The exercise asked which of 8 crystals that contain aluminium had a formation energy of −0.1287 eV/atom, within 0.0200 eV/atom. The formation energy was calculated with r2SCAN in the unnamed code, one candidate at a time. The table below listed the candidates with their mean atomic mass, which was known before the search began.

```json
[
  {"candidate": "KNb2AlO6", "structure": "P4/mmm", "mean atomic mass (u)": 34.8},
  {"candidate": "TaNbAl6", "structure": "Amm2", "mean atomic mass (u)": 54.5},
  {"candidate": "Al3Ga2InAsP5", "structure": "Cm", "mean atomic mass (u)": 47.1},
  {"candidate": "AlNi2W", "structure": "Heusler", "mean atomic mass (u)": 82.1},
  {"candidate": "AlIn7N8", "structure": "Cm", "mean atomic mass (u)": 58.9},
  {"candidate": "AlGaInSb2P", "structure": "C222_1", "mean atomic mass (u)": 81.0},
  {"candidate": "AlGaBiAs", "structure": "P3m1", "mean atomic mass (u)": 95.2},
  {"candidate": "NbAlCuAg", "structure": "P4mm", "mean atomic mass (u)": 72.8}
]
```

For crystals that contain aluminium, earlier results indicated that a higher mean atomic mass mostly went with a higher formation energy. We used this to choose among the candidates.

A first run was made for AlIn7N8, giving −0.2586 eV/atom. The last value fell short of the target, so NbAlCuAg, with its higher mean atomic mass of 72.8 u, was calculated next, giving −0.1159 eV/atom. The value was close enough to −0.1287 eV/atom, and the search stopped with this crystal.